The aim is to find, among 16 crystals of space group Imma, one with a density of 11.65 g/cm³ ± 0.20 g/cm³. Candidates are calculated one by one with SevenNet-l3i5 in SevenNet. We already have the mean atomic mass for every candidate, as follows.

```
candidate  mean atomic mass (u)
KTeSeO6                      38
SiGe4                        64
VSbSe4                       81
TiCoIr                      100
CdTiO3                       42
BaZrO3                       55
Sn4Se3S                      93
LaAlO3                       43
SrTiO3                       37
FeCo                         57
MgZnNi                       49
MgV2O4                       27
Si2Ge                        43
Sn3PbSeS3                    92
ScAlMgO4                     23
CaZrO3                       36
```

For crystals of space group Imma, a higher mean atomic mass mostly goes with a higher density. The choice of candidate follows this. First candidate: SiGe4. Result: 4.61 g/cm³. The result falls short of the target. We move to TiCoIr, with a higher mean atomic mass of 100 u, and get 11.76 g/cm³. This crystal matches the target. No further candidates are needed.